A target mean nearest-neighbour distance among crystals of space group Pmmm that contain oxygen

Here we have 15 crystals of space group Pmmm that contain oxygen, and we want the one whose mean nearest-neighbour distance is 2.02 Å, give or take 0.01 Å. The mean nearest-neighbour distance of each candidate gets calculated with PBE in Quantum ESPRESSO, one after the other. Already known for each candidate is its mean atomic mass, shown below.

```
candidate,mean atomic mass (u)
ZrHfTiGeO8,43.18
BaSrHfTiO6,54.73
TaNb3O8,48.97
BaSrCoNiO5,46.95
BaSrZrHfO6,59.07
HfIr2WO8,72.90
W3TeO12,54.44
HfIrRu2O8,58.40
Cr3SiO8,26.01
Cr3GeO8,29.72
Cr3SnO8,33.56
Ge3SnO8,38.72
Ba2LaCu3O7,55.09
Zr2TiGeO8,35.91
Si2GeSnO8,31.29
```

Going by earlier results for crystals of space group Pmmm that contain oxygen, those whose mean atomic mass is higher mostly have a mean nearest-neighbour distance that is larger. That steers the next pick.

Starting with Zr2TiGeO8, we get a mean nearest-neighbour distance of 1.99 Å. This undershoots. The search turns to Ge3SnO8, whose mean atomic mass is higher at 38.72 u. The result is 1.93 Å. Here the rule of thumb fails, since Ge3SnO8 ends up further from the target, so something besides the mean atomic mass plays a part. To raise the result, we choose a crystal with a higher mean atomic mass, TaNb3O8 at 48.97 u, which gives 2.03 Å. Here we have it: this crystal is the one we wanted.